The density of RhO2 (rutile) is to be brought to 7.40 g/cm³, with a tolerance of 0.01 g/cm³, by varying the pressure. All values are obtained from PBEsol calculations in Quantum ESPRESSO 7.5. It is assumed that runs are possible at 0, 1.5, 3 and 6 GPa and at no other settings.

A first run is made at 0 GPa, and a value of 7.25 g/cm³ is obtained. It is known that pressure raises the density. With the current value too low, the setting is therefore moved to 3 GPa, and 7.33 g/cm³ is obtained. From a linear estimate based on the last two results, the target should be reached near 5.6 GPa. The run is therefore made at 6 GPa, the closest setting available, and 7.40 g/cm³ is obtained. The target of 7.40 g/cm³ is thus met within the tolerance, and the search is complete after three runs.